Our task is to find the biaxial strain in the (0001) plane at which B5As2P3 (R3m) has a minimum direct gap of 2.69 eV, within 0.05 eV. Calculations with GFN1-xTB, run in tblite 0.8.0, will answer it. The choice is restricted to 0, +1, +2 and +3 %, since these are the only settings at which a run can be made.

Our first calculation is made at 0 %. It gives 2.97 eV. Starting at an end of the range gave a value that was too high. That leaves a single direction to search in, and the next choice is +1 %. It yields 2.67 eV. This is within the tolerance, and the search ends here after two runs. Between the runs, interpolation gives about +0.93 % as the setting for exactly 2.69 eV.